Goal: among 10 crystals that contain cadmium, find one with a minimum direct gap of 1.0 eV, within 0.1 eV. Minimum direct gap is calculated one candidate at a time with HSE06 in VASP 6.6.1. Structures were relaxed beforehand with r2SCAN.

Mean atomic mass is already known for all candidates:

| candidate | structure | mean atomic mass (u) |
|---|---|---|
| Zn5CdSe2S4 | P3m1 | 60.5 |
| ZnCdHgSe3 | Imm2 | 102.5 |
| MgCd5Te4Se2 | P3m1 | 104.6 |
| ZnCdHgTe3 | Imm2 | 126.9 |
| GaInCdTe4 | P222 | 115.3 |
| Zn3CdSe2S2 | R3m | 66.3 |
| MgCd3O4 | Pmmm | 53.2 |
| Cd2HgSeS2 | Imm2 | 94.8 |
| ZnCdHgS3 | Imm2 | 79.1 |
| Mg2CdN2 | P-3m1 | 37.8 |

For crystals that contain cadmium, a higher mean atomic mass has mostly gone with a smaller minimum direct gap in earlier results. That trend steers the selection.

Run 1, GaInCdTe4: 1.3 eV. The result is above target, so ZnCdHgTe3, with a higher mean atomic mass of 126.9 u, is next. It gives 1.1 eV. Match found after two runs: this is the crystal that was sought.